This search looks for the biaxial strain in the (0001) plane at which the mean nearest-neighbour distance of TaMo (R-3m) equals 2.70 Å within 0.01 Å. Each run is an EAM calculation in LAMMPS. The available settings are 0, +1.5, +3 and +4.5 %. I cannot run the calculation at any other value.

At 0 %, the first calculation yields 2.79 Å. Because the first run, at the end of the range, gave a value that was too high, I could only move in one direction. I chose +3 % and obtained 2.73 Å. Drawing a straight line through the last two points, I expect the target at about +4.5 %. The run at +4.5 %, the nearest setting, gives 2.70 Å. The search is complete after three runs, as the result falls within the tolerance.